## Selecting from crystals that contain calcium by minimum direct gap

This section searches 10 crystals that contain calcium for a minimum direct gap of 3.06 eV, within 0.20 eV. Each candidate is calculated in turn with G0W0@PBE in ABINIT 10.8.3. Before these calculations, all structures were relaxed with LDA.

The following table gives the mean atomic mass of each candidate, known beforehand.

| candidate | mean atomic mass (u) |
|---|---|
| BaCa2Bi2 (P-3m1) | 127.1 |
| CaO (rock salt) | 28.0 |
| BaCa2Sb2 (P-3m1) | 92.2 |
| CaSnO3 (R3m) | 41.4 |
| CsCaH3 (cubic perovskite) | 35.2 |
| CaF2 (fluorite) | 26.0 |
| CaLiBi (half-Heusler) | 85.3 |
| BaCa2As2 (P-3m1) | 73.5 |
| CaZnO2 (P3m1) | 34.4 |
| CaTiO3 (P4mm) | 27.2 |

For crystals that contain calcium, earlier results link mean atomic mass and minimum direct gap. A higher value of one mostly comes with a lower value of the other. The choice of candidates follows this. The search starts with CaF2. The result is 11.30 eV. The target is lower than this. A higher mean atomic mass is needed. BaCa2Bi2, with 127.1 u, yields 1.90 eV. The result is too low. So the search turns to a lower mean atomic mass. The choice is CaLiBi, at 85.3 u. Its result is 2.41 eV. A linear estimate from the last two results gives a mean atomic mass of about 32.0 u. The closest remaining candidate is CaZnO2, with 34.4 u. Its result is 3.11 eV. This value is close enough to the target. No further crystal is checked.